To find the pressure at which WSeS (P-6m2) has a minimum direct gap of 1.43 eV within 0.01 eV, runs at several settings are calculated with r2SCAN+rVV10+SOC in the unnamed code. Calculations are available only at 0, 1.5, 3 and 4.5 GPa.

The first run, at 0 GPa, gives 1.38 eV. At the first setting, which lies at the edge of the range, the value was too low. The search continues on the only side left, with 1.5 GPa, and the result is 1.43 eV. The result is within the tolerance, and with that the search is complete after two runs.